Which of 11 crystals that contain oxygen has a band gap of 4.86 eV, within 0.30 eV? We calculate the band gap of one candidate at a time with B3LYP in the unnamed plane-wave code.

We already know the mean atomic mass for all candidates. Here are the values.

| candidate | mean atomic mass (u) |
|---|---|
| HfIn4SiO6 (P312) | 63 |
| BaZrO3 (cubic perovskite) | 55 |
| ZnAl2O4 (spinel) | 26 |
| TaO (P6/mmm) | 98 |
| CdAl2O4 (spinel) | 33 |
| TeO2 (P2_12_12_1) | 53 |
| BeO (wurtzite) | 13 |
| Na2O (antifluorite) | 21 |
| BaSnO3 (cubic perovskite) | 61 |
| SiO2 (P4_12_12) | 20 |
| K2O (antifluorite) | 31 |

The search draws on a trend in earlier results for crystals that contain oxygen. Those with a higher mean atomic mass mostly show a smaller band gap.

1. For HfIn4SiO6, the first candidate, the calculation returns 0.90 eV.
2. To raise the value, we try ZnAl2O4, with a mean atomic mass of 26 u, which is lower. It returns 6.35 eV.
3. On a straight line, the target sits at a mean atomic mass around 36 u. We pick CdAl2O4, whose mean atomic mass of 33 u comes closest, and obtain 4.94 eV.

The result meets the target of 4.86 eV, so this crystal is the answer.